Here the question is which crystal among 10 crystals that contain nitrogen reaches a minimum direct gap of 4.24 eV, within 0.10 eV. We calculate the minimum direct gap candidate by candidate with LDA in CP2K. All calculations start from structures that were relaxed with rev-vdW-DF2 in a previous step.

The following table shows the known mean atomic mass of all candidates.

```
candidate         mean atomic mass (u)
AlBN2 (Pmm2)                      16.5
AlGa2N3 (Cmcm)                    34.7
GaB5P2N4 (Cm)                     20.1
BN (P-6m2)                        12.4
InB7N8 (Amm2)                     18.9
YAlBN3 (Cmcm)                     28.1
Al3B3PN5 (P-6m2)                  17.9
ScB2N3 (Cmcm)                     18.1
InB2N3 (Amm2)                     29.7
AlB2N3 (Amm2)                     15.1
```

We can guide the search with a trend seen in earlier results for crystals that contain nitrogen: where the mean atomic mass is higher, the minimum direct gap is mostly smaller. Our first choice is YAlBN3. Its minimum direct gap is 1.51 eV. Too low. A crystal with a lower mean atomic mass should bring us closer, so we try BN with 12.4 u, which gives 4.26 eV. This is the crystal we wanted, found after two runs.